**On the thickness of a film with (11-20) faces required for a prescribed mean nearest-neighbour distance of ZnHgTeSe (P3m1)**

This section determines the thickness of a film with (11-20) faces at which the mean nearest-neighbour distance of ZnHgTeSe (P3m1) equals 2.5270 Å to within 0.0010 Å, using r2SCAN calculations in VASP 6.6.1. The set of settings at which runs are possible is limited to 6.5, 8.6, 10.8 and 12.9 Å.

The first run, at 10.8 Å, gives 2.5243 Å. This is too low, and a single run does not show in which direction to move. A second run is therefore made at 8.6 Å, giving 2.5139 Å. The value moved away from the target. Reversing direction, the run at 12.9 Å gives 2.5275 Å. Since this is within the tolerance, the search terminates here, having required three runs.